The aim is to find which of 10 bismuth-doped crystals that contain tellurium has a substitution energy of 0.5 eV, within 0.1 eV. The substitution energy is calculated with SevenNet-l3i5 in SevenNet, one candidate at a time.

Values of the change in volume per atom for the candidates are known from earlier calculations and are collected below.

```
candidate   crystal structure                                                                defect  change in volume (%)
PbTe                rock salt                                            Bi-doped, cell of 32 atoms                -0.104
BeCdTeSe                 P3m1                                            Bi-doped, cell of 36 atoms                 1.487
NaAlTeS                  Pmm2                                            Bi-doped, cell of 32 atoms                 0.108
CdHgTeSe                  R3m                                            Bi-doped, cell of 28 atoms                 1.683
ZnCdTe2                  P3m1                                            Bi-doped, cell of 36 atoms                 0.895
Cd3Hg2Te5                 R3m                                            Bi-doped, cell of 30 atoms                 1.381
SnPbTeS                   R3m                                            Bi-doped, cell of 28 atoms                 0.056
ZnCd2HgTe4               P3m1                                            Bi-doped, cell of 32 atoms                 0.424
MgTe                 wurtzite  Bi-doped, −0.5% biaxial strain in the (0001) plane, cell of 36 atoms                 0.478
CdPbTe2                  R-3m                                            Bi-doped, cell of 28 atoms                -0.179
```

Among bismuth-doped crystals that contain tellurium, a larger change in volume per atom has mostly gone with a higher substitution energy in earlier results, and the search makes use of this.

1. The search begins with Bi-doped SnPbTeS, and the calculation gives 1.0 eV.
2. The value exceeds the target. The next choice is Bi-doped CdPbTe2, which has a smaller change in volume per atom of -0.179 %, and the calculation gives 0.4 eV.

This crystal meets the target of 0.5 eV within the tolerance, and the search ends after two runs.